The aim is to find, among 8 crystals of space group P4/nmm, one with a maximum zone-centre phonon frequency without LO shift of 108 cm⁻¹, within 20 cm⁻¹. Candidates are calculated one after another with r2SCAN in the unnamed plane-wave code.

Known values of the volume per atom, from earlier calculations, are listed for each candidate below.

```json
[
  {"candidate": "SrCuTeF", "volume per atom (Å³)": 20.7},
  {"candidate": "LaZnSbSe", "volume per atom (Å³)": 26.5},
  {"candidate": "KLaHfO4", "volume per atom (Å³)": 15.7},
  {"candidate": "PbClF", "volume per atom (Å³)": 20.4},
  {"candidate": "HfTaC2", "volume per atom (Å³)": 11.7},
  {"candidate": "ThBi2", "volume per atom (Å³)": 32.2},
  {"candidate": "MoSiGe", "volume per atom (Å³)": 14.2},
  {"candidate": "TlAgTe", "volume per atom (Å³)": 29.7}
]
```

In crystals of space group P4/nmm, as earlier results show, the maximum zone-centre phonon frequency without LO shift mostly falls as the volume per atom rises: a larger volume per atom goes with a lower maximum zone-centre phonon frequency without LO shift. This guides the search.

For a start, KLaHfO4 is taken. Its maximum zone-centre phonon frequency without LO shift is 763 cm⁻¹. Too high. The search moves to a larger volume per atom and takes ThBi2 (32.2 Å³). Its result is 110 cm⁻¹. This crystal is the one that was looked for, and the search ends after two runs.